Which of these 10 crystals that contain yttrium comes to a longitudinal speed of sound of 3.467 km/s within 0.100 km/s? Candidates are taken one at a time, with PET-MAD-S 1.6 calculations in UPET.

For guidance, the known mean atomic mass of each candidate:

```
candidate	structure	mean atomic mass (u)
NaY2Zn8In	Pmm2	70
Y2ClF	R3m	58
YAu	CsCl type	143
Y6GaInC2	Fm-3m	74
LuYZnOs	F-43m	130
Y4P2Se2S	P-42m	68
YSc2InN4	Pmm2	44
YScAg2S4	Cmm2	60
LuY3N4	Pm-3m	62
YInN2	P4/nmm	58
```

For crystals that contain yttrium, earlier data show a lower longitudinal speed of sound mostly accompanying a higher mean atomic mass. That trend informs which candidate comes next. The calculation for Y6GaInC2, the first candidate, gives 5.706 km/s. That is too high, so a crystal with a higher mean atomic mass is next: LuYZnOs, whose mean atomic mass is 130 u. It gives 3.651 km/s. On a straight line through the last two results, the target would lie at a mean atomic mass of roughly 135 u. Among the remaining candidates YAu comes closest, with 143 u. It gives 3.424 km/s. This crystal is the one sought, and the search ends.